Which biaxial strain in the (010) plane brings the band gap of AlInCu2O4 (C2/m) to 1.010 eV, give or take 0.010 eV? The answer comes from PBEsol calculations in Quantum ESPRESSO. No values are stored for settings other than -1, -0.5, 0, +0.5 and +1 %.

The search opens with a run at 0 %, which gives 0.898 eV. The value is below the target. With only one run, the direction is not yet known, so +1 % is tried next and gives 0.786 eV.

Drawing a straight line through the last two results puts the target near -1.00 %. The closest setting on offer, -1 %, gives 1.012 eV. That result is close enough to 1.010 eV, and the search stops after three runs.